Among 10 crystals that contain selenium, one with an effective hole mass of 0.195 mₑ (tolerance 0.030 mₑ) is sought. Each candidate is calculated in turn at the optB88-vdW level in SIESTA 5.4.2. The input structures were relaxed with r2SCAN+D3(BJ) prior to this work. Values of band gap for each candidate, from earlier calculations, are listed below.

| candidate | structure | band gap (eV) |
|---|---|---|
| Sn2Se3S | Pc | 0.718 |
| HfSnSe2S2 | P3m1 | 0.648 |
| HfSeS | C2/m | 0.766 |
| HfSeS | P2_1/m | 0.751 |
| ScAsTeSe2 | R3m | 0.382 |
| MoSe2 | R3m | 0.899 |
| Mo2SeS3 | P2_1/m | 0.803 |
| BiAsTeSe2 | R3m | 0.446 |
| ZrSnSe2S2 | P3m1 | 0.566 |
| WMoSe3S | Cm | 0.877 |

Among crystals that contain selenium, a larger band gap has mostly been found together with a larger effective hole mass in earlier results. This trend is used to select candidates.

The search starts with ZrSnSe2S2, which gives 0.320 mₑ. Since the value is above the target, BiAsTeSe2 is chosen next for its smaller band gap of 0.446 eV. It yields 0.297 mₑ. Above target. Next is ScAsTeSe2, with a smaller band gap (0.382 eV). Result: 0.160 mₑ. The search ends without a match. Based on the results so far and the selection rule, the wanted crystal should have a band gap between 0.382 eV and 0.446 eV, but none of the remaining candidates falls in that range. The closest result was that of ScAsTeSe2, at 0.160 mₑ.